**Finding a crystal with a target electron affinity among films that contain selenium**

Candidate by candidate, HISS+SOC calculations in the unnamed code test 8 films that contain selenium for an electron affinity within 0.04 eV of 3.24 eV. We take the structures as relaxed with HSE06 and do not relax them again. Each candidate's band gap comes from earlier calculations and appears in the table below.

| candidate | crystal structure | film | band gap (eV) |
|---|---|---|---|
| GaCdSbSe(11-20) | R3m | 19.4 Å | 1.473 |
| Zn4CdTeSe4(11-20) | R3m | 8.2 Å | 2.652 |
| Ag2SnTe2Se(010) | Cmc2_1 | 6.7 Å | 1.749 |
| ScInSe2(11-20) | R3m | 3.8 Å | 2.921 |
| Mg2ZnSe2S(100) | Cmc2_1 | 6.2 Å | 3.913 |
| SrAgBiSe3(010) | P2_1/m | 10.4 Å | 1.889 |
| Bi2SeO6(110) | Ccce | 8.0 Å | 4.225 |
| Ag2SnSeS2(100) | Cmc2_1 | 12.2 Å | 2.274 |

Earlier data on films that contain selenium suggest that the band gap and the electron affinity move apart: a larger band gap mostly comes with a smaller electron affinity. The choice of candidates follows this.

For GaCdSbSe(11-20), the first candidate, the calculation returns 3.86 eV. Since the value lies above the target, we choose ScInSe2(11-20) for its larger band gap, 2.921 eV. Its result is 3.22 eV. That matches the target of 3.24 eV, and the search ends after two runs.